The strain along [11-20] under uniaxial stress at which Ti4AlN3 (P6_3/mmc) reaches a given volume per atom

The task here is to find the strain along [11-20] under uniaxial stress at which the volume per atom of Ti4AlN3 (P6_3/mmc) comes to 11.26 Å³, within 0.02 Å³. We answer it by calculation with PBE in VASP. For this question the available settings are -2.4, -1.2, 0, +1.2 and +2.4 %, and the answer must be drawn from among them.

The search starts at 0 %, where the calculation gives 11.39 Å³.

The value so far is too high. Since stretching a crystal usually gives it more volume, the next setting lies on the side that corrects this, and it is -2.4 %. It gives 11.25 Å³. The result meets the target of 11.26 Å³ within the tolerance, which ends the search after two runs.